## Finding the thickness of a hydrogen-capped film with (11-20) faces that gives SnC (wurtzite) a chosen band gap

We want to find the thickness of a hydrogen-capped film with (11-20) faces at which SnC (wurtzite) has a band gap of 2.2 eV, within 0.1 eV. To find it, we use calculations with PBEsol, carried out in the unnamed plane-wave code. Calculations are available only at the following settings: 5.3, 7.1, 8.9 and 10.7 Å.

Our starting point is 7.1 Å, which gives 2.6 eV. The result is too high, but one run says nothing about the direction. A second run at 10.7 Å gives 1.9 eV. The target lies between the results at 7.1 Å and 10.7 Å, so the next run is at 8.9 Å, between the two. It gives 2.2 eV. The result lies within the tolerance, so no further runs are needed.

The following table gathers every run from this section, in the order in which it was performed.

```
thickness (Å),band gap (eV)
7.1,2.6
10.7,1.9
8.9,2.2
```